# Identification of a crystal with a target surface energy among films that contain tungsten

Among 11 films that contain tungsten, the one with a surface energy of 3.191 J/m², within 0.100 J/m², was sought. The surface energy was calculated for one candidate at a time at the PBE level with VASP. The mean nearest-neighbour distance of each candidate, as known from earlier calculations, is listed in the following table.

| candidate | crystal structure | film | mean nearest-neighbour distance (Å) |
|---|---|---|---|
| NbW2(001) | I4/mmm | 9.7 Å | 2.700 |
| WMoN2(11-20) | P3m1 | 8.8 Å | 1.995 |
| WMoC(010) | P2_12_12 | 5.2 Å | 2.075 |
| AgW2(11-20) | CdI2 type | 9.3 Å | 2.660 |
| W5Mo(010) | Cmmm | 13.5 Å | 2.707 |
| Ni2WMo2(100) | C2/m | 4.0 Å | 2.565 |
| WPbO4(001) | I4_1/a | 12.2 Å | 1.931 |
| NiWO4(001) | P2/c | 5.0 Å | 1.817 |
| IrWO4(100) | Cmmm | 6.6 Å | 1.936 |
| TiWO4(001) | P2/c | 7.3 Å | 1.901 |
| WSi2(001) | I4/mmm | 15.6 Å | 2.582 |

For films that contain tungsten, earlier results indicate that the surface energy is mostly higher when the mean nearest-neighbour distance is larger. This relation was applied in selecting the candidates.

The search was started with AgW2(11-20), giving 2.197 J/m².

The result lay below the target. Accordingly, a candidate with a larger mean nearest-neighbour distance was selected, namely W5Mo(010) (2.707 Å), which gave 3.244 J/m².

Since this result lies within the tolerance, the search was concluded with this crystal.